Search for the biaxial strain in the (001) plane that gives GaInSbP (Pmm2) a target density

At which biaxial strain in the (001) plane does GaInSbP (Pmm2) have a density of 5.33 g/cm³? A deviation of up to 0.01 g/cm³ is accepted. The search uses PET-OMAD-S calculations run in UPET 0.3.1. Only the settings -2, -1, 0, +1 and +2 % are available for runs.

A first run at 0 % gives 5.23 g/cm³. The last result was too low. It follows from physics that stretching a crystal usually lowers its density. The search accordingly proceeds to −2 %. The run gives 5.33 g/cm³. At −2 % the value is 5.33 g/cm³. This is close enough to 5.33 g/cm³. In total, two runs were made.